**Which of the films with (110) faces reaches the wanted ionisation energy**

Which of 14 films with (110) faces has an ionisation energy of 6.8 eV, within 0.2 eV? The candidates were calculated one at a time with r2SCAN in the unnamed code to answer this.

The table below lists the band gap of each candidate, as known from earlier calculations.

| candidate | crystal structure | film | band gap (eV) |
|---|---|---|---|
| BSbO4(110) | I4_1/amd | 6.7 Å | 2.09 |
| Ba2YNbO6(110) | Fm-3m | 11.9 Å | 2.97 |
| K2O(110) | antifluorite | 11.2 Å | 1.42 |
| MgSiP2(110) | I-42d | 8.1 Å | 1.31 |
| In2AsP(110) | I-42d | 17.2 Å | 1.02 |
| Ca2Ge3O8(110) | C2/m | 10.3 Å | 3.73 |
| NbRuSb(110) | half-Heusler | 8.7 Å | 0.18 |
| TaCrO4(110) | I4_1md | 7.0 Å | 1.75 |
| HgTe(110) | zinc blende | 9.2 Å | 0.98 |
| InAs(110) | zinc blende | 15.1 Å | 0.78 |
| Ge(110) | diamond | 10.2 Å, H-capped | 1.02 |
| YTaO4(110) | C2/c | 9.5 Å | 4.43 |
| LaH3(110) | Fm-3m | 9.7 Å | 1.03 |
| Li2S(110) | antifluorite | 4.0 Å | 3.94 |

Since earlier results for films with (110) faces mostly pair a larger band gap with a higher ionisation energy, candidates were chosen with this in mind.

The first calculation, for HgTe(110), gives an ionisation energy of 5.1 eV. The value is too low, which points to a crystal with a larger band gap, and BSbO4(110), whose band gap is 2.09 eV, yields 8.4 eV. The two most recent results, joined by a straight line, point to a band gap near 1.55 eV, and K2O(110), with 1.42 eV the closest of those left, gives 2.5 eV. From a straight line through the last two results, the target should lie at a band gap of about 1.91 eV. Among the remaining crystals, TaCrO4(110), at 1.75 eV, is closest and gives 6.8 eV. This is the crystal the search was looking for, so no further candidates were examined.